Search for the pressure that gives AlN (rock salt) a target minimum direct gap

At which pressure does AlN (rock salt) have a minimum direct gap of 5.48 eV? A deviation of up to 0.02 eV is accepted. The search uses PW91 calculations run in GPAW. Calculations can be performed at 0, 1.5, 3 and 6 GPa and at no other setting.

The search starts at 0 GPa. The result is 5.39 eV. The first run used a setting at one end of the range. Its result was too low. Only settings on one side now remain. The next run uses 3 GPa. It gives 5.55 eV. The last two results define a straight line. It meets the target near 1.7 GPa. The next run is at 1.5 GPa, the nearest available setting, and gives 5.47 eV. The tolerance is met. The search concludes with three runs in total.